We look for the biaxial strain in its plane that brings the ionisation energy of CdI2 (single layer) to 6.67 eV, within 0.01 eV, using MS2 calculations in GPAW. We can compute the crystal only at -0.8, 0, +0.8 and +1.6 %.

A first calculation at 0 % yields 6.56 eV. We are below the target but cannot yet tell which way to move, so the next run uses +0.8 % and returns 6.61 eV. A linear estimate places the target around +1.76 %. We take the nearest setting, +1.6 %, and obtain 6.67 eV. That is within the tolerance, so the search stops here.